The aim was to find the biaxial strain in the (0001) plane that brings the volume per atom of Ag3As (P6_3cm) to 18.636 Å³, within a tolerance of 0.050 Å³, on the basis of PET-OMAD-S calculations carried out in UPET 0.3.1. Runs can be carried out only at 0, +1.5, +3 and +4.5 %, with no intermediate settings.

Starting at +3 %, we obtain 18.296 Å³. It is known that stretching a crystal usually gives it more volume. As the value reached so far is too low, the search moves to the side this points to, where +4.5 % gives 18.624 Å³. Since this is within the tolerance, the search is complete after two runs.